For MnHg2S3 (I-4m2), the biaxial strain in the (100) plane is varied until the density is 6.49 g/cm³ within 0.01 g/cm³. Each run is a PBEsol calculation in the unnamed code. Runs are possible only at 0, +0.5, +1 and +1.5 %.

At +0.5 % the result is 6.54 g/cm³.

Current result too high, and stretching a crystal usually lowers its density, so the search moves to +1.5 %. Result: 6.48 g/cm³.

Target reached within the tolerance after two runs, so no further runs are needed.

An interpolation between runs puts exactly 6.49 g/cm³ at about +1.333 %.